### Pressure required for a target lattice parameter a in ZrNbSi2 (Pmmm)

Calculations with PBE in CP2K determine the pressure at which ZrNbSi2 (Pmmm) has a lattice parameter a of 3.6894 Å, to within 0.0030 Å. The available settings are limited to 0, 2.5, 5, 7.5 and 10 GPa.

The first run, at 0 GPa, gives 3.7370 Å.

The last result was too high. Given that pressure usually shortens the lattice parameters, 2.5 GPa is chosen next. It yields 3.7192 Å.

By a linear estimate the target lies at about 6.7 GPa. The next run is at the nearest available setting, 7.5 GPa: 3.6879 Å.

The result lies within tolerance. Total: three runs.